The volume per atom of crystals that contain gallium and the search for a wanted value

This section searches 11 crystals that contain gallium for one with a volume per atom of 15.5 Å³, to within 0.6 Å³. Candidates are calculated one at a time with PET-OMAD-S in UPET.

Each candidate's mean atomic mass is known from the outset and is listed below.

\begin{tabular}{lr}
\hline
candidate & mean atomic mass (u) \\
\hline
YGaPb (half-Heusler) & 121.9 \\
Ga2PN (R3m) & 46.1 \\
GaB4As5 (Cm) & 48.8 \\
AlGa3P3N (R3m) & 42.9 \\
Ca2GaGe (Amm2) & 55.6 \\
Y2GaN3 (P-3m1) & 48.3 \\
Al4GaIn2Sb7 (Imm2) & 90.0 \\
Ga3InP4 (P-43m) & 56.0 \\
GaN (P4\_2/mnm) & 41.9 \\
Ga3In2P5 (Imm2) & 59.4 \\
Al3GaP2N2 (I4/mmm) & 30.1 \\
\hline
\end{tabular}

Earlier results suggest a useful rule for crystals that contain gallium: where the mean atomic mass is higher, the volume per atom is mostly larger as well. The search followed this rule in choosing candidates.

The first candidate is GaN, and its volume per atom comes out as 11.9 Å³. As this is below the target, the next candidate is Ga3InP4, whose mean atomic mass of 56.0 u is higher. Its calculation yields 21.4 Å³. The last two results define a straight line that reaches the target at a mean atomic mass of about 47.2 u. Of the candidates not yet calculated, Y2GaN3 (48.3 u) is closest, and its result is 12.6 Å³. A linear estimate from the two most recent results places the target near a mean atomic mass of 50.8 u. Among the crystals left, GaB4As5, with 48.8 u, is closest and yields 15.1 Å³. With this result the search is complete: this crystal is the one that was looked for, and it took four runs to find it.